We look for the biaxial strain in the (001) plane that gives ZrO2 (I4_1/amd) a density of 4.62 g/cm³, within 0.01 g/cm³, using PET-OMat-S calculations in UPET. The available runs cover -1.5, 0, +1.5 and +3 % and nothing in between.

We start at 0 % and obtain 4.67 g/cm³. So far the result is too high, and stretching a crystal usually lowers its density. That points the search toward +1.5 %, where the value becomes 4.62 g/cm³. This result falls inside the tolerance, and the search stops here.